**Finding a wanted band gap among crystals of space group P-1**

We search 9 crystals of space group P-1 for a band gap of 1.774 eV within 0.100 eV, computing one candidate at a time with HSE06 in VASP 6.6.1. The crystal structures were relaxed with PBE+D3(BJ) before these calculations. The mean atomic mass is known for all candidates and appears in the following table.

\begin{tabular}{lr}
\hline
candidate & mean atomic mass (u) \\
\hline
V2O5 & 26.0 \\
MoTe4Br & 114.4 \\
NbSeS & 68.0 \\
NaH4C3N3O4 & 11.3 \\
CaZn2CdBr8 & 76.9 \\
ZrHfCl8 & 55.3 \\
Sn3Se4S2 & 81.8 \\
NbSe2Br2 & 82.1 \\
HfTiCl8 & 51.0 \\
\hline
\end{tabular}

Past results for crystals of space group P-1 guide the search. In these crystals a higher mean atomic mass mostly means a smaller band gap.

For MoTe4Br, the first candidate, you obtain 1.224 eV.

That is too low, so the next candidate has a lower mean atomic mass: NbSe2Br2, with 82.1 u. It gives 1.736 eV.

That matches the target of 1.774 eV, and the search ends after two runs.